Here the task is to find the share of Te replaced by Se that brings the lattice parameter b of Bi2Sb2Te5S (C2/m) to 4.146 Å, with a tolerance of 0.010 Å. The runs are done with PBE+D3(BJ) in Quantum ESPRESSO. Keep in mind that the only settings I am able to compute are 0, 20, 60, 80 and 100 %.

At 100 % I obtain 4.058 Å. My first run used a setting at one end of the range, and the value came out too low. That leaves settings on one side only, so I try 80 % next, which gives 4.094 Å. From a straight line through the two latest points I estimate about 51 %. So I run at 60 %, the nearest setting available, and find 4.141 Å. The result lies within the tolerance of the target, so I am done after three runs.

All the runs I went through are set out below in the order in which they were done.

```
share replaced (%)  b (Å)
100                 4.058
80                  4.094
60                  4.141
```